The aim is to find, among 8 crystals of the CsCl type that contain vanadium, a crystal whose formation energy is within 0.0200 eV/atom of 0.1873 eV/atom. Each candidate is calculated in turn with MACE-MPA-0 in MACE.

Previously calculated mean nearest-neighbour distances of the candidates are given in the table below.

```
candidate  mean nearest-neighbour distance (Å)
VCo                                      2.499
VPt                                      2.694
VRu                                      2.602
VMn                                      2.490
HfV                                      2.867
ScV                                      2.936
TaV                                      2.732
NbV                                      2.733
```

Previous results for crystals of the CsCl type that contain vanadium link a larger mean nearest-neighbour distance mostly to a higher formation energy, and the choice is based on this.

For the first candidate, VRu, the formation energy is −0.2286 eV/atom. Since the result is too low, we turn to a larger mean nearest-neighbour distance and take HfV (2.867 Å). It gives 0.1816 eV/atom. The search therefore ends here, with this crystal as the one sought.